At what biaxial strain in the (0001) plane does the mean nearest-neighbour distance of GaIn3SbP3 (R3m) come to 2.4603 Å, within 0.0007 Å? To find out, we ran LDA calculations in VASP at several settings. Runs are only possible at the following settings: -1.5, -1, -0.5 and 0 %.

A first run at 0 % comes out at 2.4705 Å.

Our current value is too high. Physics points the way here: stretching a crystal usually moves its atoms apart. Following that, we moved to -1 % and obtained 2.4606 Å.

The result is within the tolerance, which completes the search after two runs.